Calculations with WC in SIESTA are carried out at several settings of pressure in order to determine where the maximum atomic spin moment of NbMnP2 (P-3m1) reaches 2.08 μB, within 0.01 μB. The geometries were taken from an earlier relaxation carried out with PBE. Runs can be carried out at 0, 1.5, 3 and 4.5 GPa only.

The first run, at 3 GPa, gives 1.98 μB.

The result lies below the target. To establish which way the value moves, a further run is made at 0 GPa. It yields 2.08 μB.

The deviation from 2.08 μB is within the tolerance. The search is therefore complete after two runs.